We search 13 crystals of space group Pm for a formation energy of −1.479 eV/atom, allowing a deviation of 0.090 eV/atom. The calculations, one candidate at a time, use SCAN in VASP. From earlier calculations we know the mean nearest-neighbour distance of each candidate, and these values are collected in the table that follows.

| candidate | mean nearest-neighbour distance (Å) |
|---|---|
| Mg2BeCd2HgTe6 | 2.6793 |
| Cd4TeSe2S | 2.6166 |
| Si5Ge7 | 2.3888 |
| Sc3Al3Ga2N8 | 1.9311 |
| Zr2HfMoSi4 | 2.5407 |
| Sr2SeSO6 | 1.8170 |
| W2Mo2Si5Ge3 | 2.5851 |
| Ta2W2Si5Ge3 | 2.6295 |
| HfWO5 | 1.8793 |
| Al2GaInN4 | 1.9216 |
| Al4SbAs2P | 2.4462 |
| HfGeSn4N8 | 1.9792 |
| Si5Sn7 | 2.5417 |

Earlier results for crystals of space group Pm show that those with a larger mean nearest-neighbour distance mostly have a higher formation energy, and we use this to guide the choice of candidates. We start with Sr2SeSO6, whose formation energy comes out as −2.300 eV/atom. The result lies below the target. Following the rule of thumb, we pick a crystal whose mean nearest-neighbour distance is larger, namely HfGeSn4N8 (1.9792 Å), and obtain −0.141 eV/atom. A straight line through the last two results puts the target at a mean nearest-neighbour distance of about 1.8787 Å. Nearest remaining: HfWO5 (1.8793 Å), which gives −2.825 eV/atom. A straight line through the last two results puts the target at a mean nearest-neighbour distance of about 1.9294 Å. Of the candidates left, Sc3Al3Ga2N8 is closest, at 1.9311 Å. It gives −1.452 eV/atom. This matches the target of −1.479 eV/atom, so the search stops after four runs.